Calculations with HSE06@PBE in GPAW 26.7.0 are used to find the pressure that brings the minimum direct gap of AlInAsP (Pmm2) to 1.633 eV, within 0.010 eV. The crystal structures had been relaxed beforehand with PBE. Calculations can be done at 0, 0.5, 1 and 2 GPa and at no other setting.

The search begins at 0 GPa, with a result of 1.575 eV. A value that is too low at the outermost setting leaves a single direction open. The search therefore continues with 1 GPa and obtains 1.678 eV.

A straight line through the last two runs reaches the target at about 0.56 GPa. The nearest setting available is 0.5 GPa, which gives 1.628 eV. The result lies close enough to 1.633 eV, so the search stops after three runs.